This section concerns the biaxial strain in the (001) plane needed for the minimum direct gap of ScGaIn4N6 (C2/m) to reach 0.66 eV, within a tolerance of 0.01 eV. I ran PBEsol calculations in FLEUR at successive settings. Calculations can be carried out only at the following settings: -2.4, -1.6, -0.8 and 0 %.

I started the search at -0.8 %, which gave 0.59 eV. The result is too low, but one point cannot show the direction of change, so I added a run at -2.4 %. This gave 0.72 eV. A straight line through the last two runs reaches the target at about -1.66 %. The nearest available setting is -1.6 %, which gave 0.66 eV. The result agrees with the target within the tolerance, and the search was complete after three runs.